## Determination of the biaxial strain in the (001) plane at which CaS (rock salt) attains a prescribed in-plane stress

It is asked at which biaxial strain in the (001) plane the in-plane stress of CaS (rock salt) reaches -2.39 GPa, within 0.20 GPa. The question is answered by calculations with PBE+D3 in CP2K. The settings open to calculation are restricted to -1.5, -0.75, +0.75 and +1.5 %.

At +0.75 %, the first run yields 1.04 GPa. Because the current result is too high and more stretching needs more tensile stress, the search proceeds to -0.75 %. The value found there is -1.14 GPa. A straight line drawn through the last two points meets the target at about -1.61 %. The next run is carried out at the nearest available setting, -1.5 %, with the result -2.40 GPa. The deviation from the target of -2.39 GPa is within the tolerance, so the search stops here, after three runs in all.